The degree of spin polarisation near the Fermi level of crystals that contain ruthenium: a search for a target value

Calculations with r2SCAN in VASP are used to search 12 crystals that contain ruthenium. The target is a degree of spin polarisation near the Fermi level of 65.00 %, with a tolerance of 3.00 %. One candidate is calculated at a time. The crystal structures had been relaxed beforehand with PBEsol. The mean atomic mass requires no new calculation. The table shows it for every candidate.

| candidate | structure | mean atomic mass (u) |
|---|---|---|
| HfCoNiRu | F-43m | 99 |
| Y2AlRuO6 | P4/mmm | 40 |
| Co3Ni3Ru2 | P4mm | 69 |
| CoRu2 | fluorite | 87 |
| Co3RuSi4 | R3 | 49 |
| LaFe2RuO6 | R3 | 45 |
| PdRuSi | P-62m | 79 |
| Co5NiRu2 | P4/mmm | 69 |
| ScRuBi2O6 | P4/mmm | 66 |
| CoRu2 | CdI2 type | 87 |
| HfRuSn2O6 | P4/mmm | 61 |
| SrRu2PbO6 | I-42m | 59 |

Earlier results for crystals that contain ruthenium show a pattern. Those with a higher mean atomic mass mostly have a lower degree of spin polarisation near the Fermi level. This guides the choice of candidates.

The first candidate is HfRuSn2O6. Its degree of spin polarisation near the Fermi level comes out as 84.78 %. Too high. We move to a higher mean atomic mass and select Co3Ni3Ru2, with 69 u. There the value is 31.54 %. The last two results define a straight line. It reaches the target at a mean atomic mass of about 64 u. Among those left, ScRuBi2O6 is closest, at 66 u, and gives 67.68 %. The target is reached with ScRuBi2O6, at 67.68 %. In total, three runs were needed.